# Adjustment of the thickness of a film with (110) faces to reach a chosen minimum direct gap for ZnS (zinc blende)

The aim here is to find the thickness of a film with (110) faces at which ZnS (zinc blende) has a minimum direct gap of 2.424 eV, within 0.007 eV, using PBE calculations in VASP. Before these calculations, all structures had been relaxed with PBEsol. The workflow supports runs at the following settings only: 5.7, 9.5, 13.3 and 17.1 Å.

At 5.7 Å, the initial run yields 2.529 eV.

The first run used a setting at the end of the available range, and its result was too high. Only settings on one side therefore remain, and the next to try is 13.3 Å, which gives 2.424 eV. This lies within the tolerance, so the search ends.